# The volume per atom of Mg3ZnTe4 (P-43m) as a function of biaxial strain in the (111) plane

The question for Mg3ZnTe4 (P-43m) is which biaxial strain in the (111) plane puts its volume per atom at 31.471 Å³, allowing 0.070 Å³ either way. We find out with PET-OMat-S+D3(BJ) calculations in UPET. Only the settings -2, -1, 0, +1 and +2 % were available for the calculations.

Our first run is at +1 %, and it comes out at 32.179 Å³.

The value so far is too high. Since stretching a crystal usually gives it more volume, the next setting should lie on the side that corrects this, so we try -1 %, which gives 31.458 Å³.

The result is within the tolerance, so the search is complete after two runs in total.

Between the runs, an interpolation gives about -0.96 % for exactly 31.471 Å³.